## Screening of crystals that contain ruthenium for Young's modulus

The objective is to find, among 12 crystals that contain ruthenium, a crystal whose Young's modulus is 177 GPa within 4 GPa. Each candidate is calculated separately with MACE-MPA-0 in MACE. Values of the mean nearest-neighbour distance from earlier calculations are available for all candidates and are tabulated below.

| candidate | structure | mean nearest-neighbour distance (Å) |
|---|---|---|
| Ba2TaRuO6 | P4/mmm | 2.1784 |
| Al4CoPtRu2 | Cmmm | 2.5610 |
| Co8PdRu | P2/m | 2.4750 |
| PtIrRu2Si4 | Pm | 2.4311 |
| Ti2RuMo2 | I4/mmm | 2.6729 |
| NbRuO4 | Cmmm | 2.0332 |
| Ru4SiGe | Pmn2_1 | 2.4852 |
| CuRu3 | P-6m2 | 2.6439 |
| Ce2AlRuO6 | P4/mmm | 2.0504 |
| Ru2SiGe | Pmc2_1 | 2.4769 |
| NiCu2Ru | I4/mmm | 2.5698 |
| CoNiRuSi6 | I4mm | 2.3483 |

For crystals that contain ruthenium, earlier results indicate that the Young's modulus is mostly higher where the mean nearest-neighbour distance is larger. This trend is used to select the next candidate.

The first candidate is Ru2SiGe, whose Young's modulus comes out as 272 GPa.

With the result too high, a candidate with a smaller mean nearest-neighbour distance is selected, namely Ce2AlRuO6 at 2.0504 Å. It yields 177 GPa.

This is the crystal in question, and no further candidates are examined.